We want the biaxial strain in the (0001) plane at which YAlO3 (R-3c) has a volume per atom of 10.12 Å³, within 0.01 Å³. To find it, runs are made with PBEsol in VASP. Calculations can be run only at the following settings: 0, +0.5, +1 and +1.5 %.

Starting at 0 %, we obtain 10.05 Å³. As things stand the result is too low. We know that stretching a crystal usually gives it more volume, and this points towards +0.5 %. That setting gives 10.12 Å³. The result falls within the tolerance, so no further runs are needed. In all, two runs were made.